Searching among crystals of two elements for a target elastic constant C33

Using MACE-MPA-0 in MACE 0.3.16, we calculate the elastic constant C33 of 14 crystals of two elements one by one until a value of 213.3 GPa, within 10.0 GPa, is found.

As a starting point, the table below gives the volume per atom of each candidate, taken from earlier calculations.

```
candidate         volume per atom (Å³)
Pt3Ru2 (R-3m)                    15.00
Nb2Hg (P6_3/mmc)                 18.78
AgRh3 (P4/mmm)                   15.04
Al2Ru (I4/mmm)                   13.79
ScFe5 (P6/mmm)                   13.59
Co3Cu (P-6m2)                    11.19
Cu5Ag (P4/mmm)                   13.08
MgSe (wurtzite)                  27.12
Ta2C (P-31m)                     13.88
Ni2O3 (R-3c)                      9.25
Si3Pb (P-4m2)                    25.11
GaN (wurtzite)                   11.68
Zn3Pt (P-6m2)                    14.94
CoCl2 (I-42d)                    28.68
```

For crystals of two elements, earlier results indicate that the elastic constant C33 is mostly lower when the volume per atom is larger. The search makes use of this. Starting with ScFe5, we obtain an elastic constant C33 of 255.1 GPa. Since the result is too high, the next candidate should have a larger volume per atom. We choose AgRh3, with 15.04 Å³, and obtain 217.8 GPa. This crystal is therefore the one that was sought, and the search ends after two runs.